Search over 11 crystals that contain magnesium. Target Young's modulus: 30.1 GPa within 7.0 GPa. Each candidate is a separate PBE calculation in VASP.

The formation energy of each candidate is known from earlier calculations. The table below lists them.

| candidate | structure | formation energy (eV/atom) |
|---|---|---|
| BaSrMgWO6 | F-43m | -2.7429 |
| Mg4PI5 | P-62m | -0.9152 |
| Mg3Zn2O5 | Immm | -2.1563 |
| Li3Mg2 | C2/m | -0.0379 |
| SrMgC2O6 | Pmc2_1 | -2.1120 |
| MgZnGa4O8 | F-43m | -1.9539 |
| Li2MgAg | P4/mmm | -0.1711 |
| MgHg2N2 | P-3m1 | 0.6365 |
| MgZn3TeS3 | Amm2 | -0.8354 |
| Mg2PCl | R3m | -0.8598 |
| MgZn4O5 | R-3m | -1.5779 |

Guide for this search: among crystals that contain magnesium, those with a higher formation energy mostly have a lower Young's modulus. This comes from earlier results.

1. MgZn3TeS3 is calculated first. It gives 66.9 GPa.
2. Too high. So the next pick has a higher formation energy. Li2MgAg, with -0.1711 eV/atom, gives 39.0 GPa.
3. The two latest results on a straight line point to a formation energy near 0.0408 eV/atom. Of the remaining crystals, Li3Mg2 is closest, with -0.0379 eV/atom. It gives 31.2 GPa.

This crystal fits. The search is complete after three runs.